This search covers 11 films with (001) faces. The aim is a maximum atomic spin moment of 2.56 μB, with a tolerance of 0.10 μB, and the maximum atomic spin moment is computed with PBEsol in GPAW 26.7.0 for one candidate at a time. Below are the values of density of states near the Fermi level for all candidates, as obtained in earlier calculations.

```
candidate,crystal structure,film,DOS within 0.2 eV of the Fermi level (states/eV per atom)
NaMoF6(001),Fm-3m,12.5 Å,0.9
Co3Ni2(001),C2/m,3.9 Å,1.5
Fe2CoO3(001),–,"13 Å, Fe at the surface",0.6
Ni3Pd2(001),Immm,13.3 Å,1.7
CoO(001),rock salt,8.3 Å,1.5
MnGaFeAs(001),P2_1,14.0 Å,0.8
CoNi(001),Pmmn,12.8 Å,1.2
Co2Ni2Cu(001),Immm,12.4 Å,1.1
Fe3NiB4(001),–,"8 Å, Ni at the surface",0.7
Mn3Cd2S5(001),–,"12 Å, Cd at the surface",0.4
TiVSi(001),–,"7 Å, V at the surface",1.2
```

Within films with (001) faces, earlier results link a higher density of states near the Fermi level to a smaller maximum atomic spin moment in most cases. This relation shapes the choice of candidates.

The search begins with Co2Ni2Cu(001), with a maximum atomic spin moment of 1.86 μB.

Too low. We therefore moved to a lower density of states near the Fermi level and took MnGaFeAs(001), with 0.8 states/eV per atom. It yields 2.60 μB.

The result lies close enough to 2.56 μB, which makes this crystal the one we wanted. The search ended after two runs.